This memo describes a search for the pressure at which ScCu2 (I4/mmm) has a density of 7.32 g/cm³, with a tolerance of 0.04 g/cm³. The calculations use PET-OMAD-S in UPET. Calculations are available only at the following settings: 0, 5, 10 and 15 GPa.

An initial run is made at 0 GPa and gives 6.56 g/cm³. The value so far is too low. Since pressure raises the density, the next run uses 10 GPa, which gives 7.09 g/cm³. The linear estimate based on the last two runs is approximately 14.3 GPa. The closest setting that can be used is 15 GPa, and it yields 7.32 g/cm³. The result is close enough to the target, and the search stops after three runs.